For Y6ScGaN8 (P2/m), the biaxial strain in the (001) plane that brings the density to 5.97 g/cm³ within 0.03 g/cm³ was sought through calculations with PBEsol in VASP. No settings other than -3, -1.5, 0, +1.5 and +3 % can be used in the calculations.

A first run was made at 0 % and gave 5.91 g/cm³. Because stretching a crystal usually lowers its density, a value that is too low indicates on which side the next setting should lie. Accordingly, -1.5 % was tried, with a result of 6.05 g/cm³. No setting was found to meet the target. Results for -1.5 % and 0 %, which are adjacent among the available settings, enclose 5.97 g/cm³, yet both lie outside the tolerance. Linear interpolation places the target near -0.6 %. The closest result, 5.91 g/cm³, was obtained for 0 %.